For 10 crystals of three elements, the task is to find one whose minimum direct gap equals 2.34 eV within 0.10 eV, by calculating the minimum direct gap of single candidates in VASP 6.6.1 with PBE0. All structures were relaxed beforehand with r2SCAN, and these geometries were kept for the present calculations. The candidates and their previously known mean atomic masses are as follows.

| candidate | mean atomic mass (u) |
|---|---|
| B5As2P3 (R3m) | 29.7 |
| Mg4Te3Se (P-43m) | 69.9 |
| Mg4CdS5 (R3m) | 37.0 |
| ZrZnO3 (R-3) | 40.9 |
| CuBiO2 (Pma2) | 76.1 |
| CaZrO3 (cubic perovskite) | 35.9 |
| GaAlN2 (Pca2_1) | 31.2 |
| ScIn5N6 (P31m) | 58.6 |
| TaVO5 (Cmcm) | 44.6 |
| Mg2ZnO3 (P-3m1) | 27.0 |

In earlier results for crystals of three elements, the mean atomic mass and the minimum direct gap mostly move in opposite directions: a higher mean atomic mass goes with a smaller minimum direct gap. This trend is used in selecting the next candidate.

The search begins with Mg2ZnO3, giving 4.81 eV. Since the value was above the target, ScIn5N6 was tried next, with a higher mean atomic mass of 58.6 u. The result was 2.31 eV. The target is met by ScIn5N6, at 2.31 eV. The search required two runs.